Which of 11 crystals of space group P-43m that contain phosphorus has a band gap of 0.980 eV, within 0.060 eV? To find out, the band gap is calculated with PBEsol in FLEUR MaX-R8.1, one candidate at a time. The atomic positions and cell shapes were taken from PBE relaxations done beforehand. The mean atomic masses of all candidates are known from the start:

| candidate | mean atomic mass (u) |
|---|---|
| In4As3P | 89.4 |
| Al4As3P | 45.5 |
| B4PN3 | 14.5 |
| In4Sb3P | 106.9 |
| Al3GaP4 | 34.3 |
| B4SbP3 | 32.2 |
| Al4AsP3 | 34.5 |
| B4Sb3P | 54.9 |
| Ga4Sb3P | 84.4 |
| B4P3N | 18.8 |
| AlGa3P4 | 45.0 |

Within crystals of space group P-43m that contain phosphorus, earlier results link a higher mean atomic mass to a smaller band gap in most cases. That link steers the choice. Calculated first, B4Sb3P yields a band gap of 0.770 eV. Since the result is too low, the search turns to AlGa3P4, whose mean atomic mass is lower at 45.0 u. Its result is 1.530 eV. A straight-line estimate from the last two runs calls for a mean atomic mass of around 52.2 u. Next comes Al4As3P, the nearest remaining candidate at 45.5 u, which gives 1.270 eV. Across three runs, the results and the guiding rule narrowed the likely mean atomic mass of the wanted crystal to between 45.5 u and 54.9 u. Yet the list of untried candidates holds none in that range. The search therefore closes with B4Sb3P as the closest result, at 0.770 eV.